For Ru6WMo (P-6m2), the share of Ru replaced by Ag is sought at which the lattice parameter c equals 4.337 Å to within 0.002 Å. Each run uses PBEsol in Quantum ESPRESSO 7.5. The available settings are limited to 0, 5.56, 8.33 and 16.67 %.

The first run, at 0 %, gives 4.315 Å.
The first run sat at the limit of the available settings and fell short of the target. The next run, with 5.56 %, gives 4.330 Å.
From a linear estimate through the last two points, the target lies at about 8.2 %. The run at the nearest available setting, 8.33 %, gives 4.338 Å.
With this result inside the tolerance, the search is complete after three runs.

Below, the runs described in this section are listed in the order of execution.

| share replaced (%) | c (Å) |
|---|---|
| 0 | 4.315 |
| 5.56 | 4.330 |
| 8.33 | 4.338 |